**Finding the strain along [11-20] under uniaxial stress that gives Ta5MoC3N3 (P3m1) the wanted density**

The question is at which strain along [11-20] under uniaxial stress the density of Ta5MoC3N3 (P3m1) reaches 13.67 g/cm³, within 0.01 g/cm³. I answered it with PET-OMat-S calculations in UPET 0.3.1. Keep in mind that runs are only possible at -2, -1, 0, +1 and +2 %, so the answer has to be one of those settings.

First run: 0 %, giving 13.80 g/cm³. As the value is too high and stretching a crystal usually lowers its density, the search shifts to +2 %. That run gave 13.67 g/cm³. That's within the tolerance, so the search is done.